Which of 11 crystals of space group I4/m has a shear modulus of 102.7 GPa, to within 5.0 GPa? The shear modulus is calculated for one candidate after another with PET-OMat-S in UPET 0.3.1. From earlier calculations, mean nearest-neighbour distance is already known for each candidate:

```
candidate  mean nearest-neighbour distance (Å)
Sc4AlN5                                   2.17
CoAu4                                     2.82
Sc4InN5                                   2.22
Sc4GaN5                                   2.22
Nb4CN4                                    2.13
Ag4TeS5                                   2.60
Ag4TeSe5                                  2.73
Ba2VBiO6                                  2.15
HfV4N5                                    1.99
Sr2CdMoS6                                 2.56
CrNi4                                     2.46
```

Guiding the choice is a rule from earlier results for crystals of space group I4/m: as mean nearest-neighbour distance rises, shear modulus mostly falls. A first calculation on Sc4GaN5 yields 126.5 GPa. Too high. Next is Sr2CdMoS6, whose mean nearest-neighbour distance of 2.56 Å is larger, with a result of 18.0 GPa. The value lies below the target. A candidate with a smaller mean nearest-neighbour distance is needed. CrNi4, at 2.46 Å, gives 104.1 GPa. Here the result is within the tolerance around the target 102.7 GPa, so this is the crystal sought.